## Target transverse speed of sound in crystals that contain thorium

Goal: find, among 12 crystals that contain thorium, a crystal whose transverse speed of sound is within 0.07 km/s of 3.09 km/s. The transverse speed of sound of each candidate is calculated separately with PET-OMat-S in UPET 0.3.1. Earlier calculations already provide the mean nearest-neighbour distance for each candidate. These values are:

| candidate | mean nearest-neighbour distance (Å) |
|---|---|
| Th3Co3Sn2Pb (Amm2) | 2.821 |
| Th2LaCd3Ir3 (Amm2) | 2.903 |
| ThAl2Au2 (P4/nmm) | 2.707 |
| ThGd2Fe9 (R3m) | 2.588 |
| ThRu2Si2 (I4/mmm) | 2.567 |
| ThCr2Si2 (I4/mmm) | 2.571 |
| ThIr (Cmcm) | 2.902 |
| Th5Sn3 (P6_3/mcm) | 3.217 |
| ThPt2Ge2 (P4/nmm) | 2.661 |
| ThBi2 (P4/nmm) | 3.276 |
| ThBi3 (Cu3Au type) | 3.519 |
| ThAl8Ni4 (I4/mmm) | 2.607 |

Within crystals that contain thorium, earlier results link a larger mean nearest-neighbour distance to a lower transverse speed of sound in most cases. Candidates are chosen with this in mind.

1. Candidate 1, ThPt2Ge2, yields 1.34 km/s.
2. Too low. Next is ThRu2Si2, whose mean nearest-neighbour distance is smaller at 2.567 Å. Result: 3.05 km/s.

This crystal meets the target of 3.09 km/s, and the search stops here.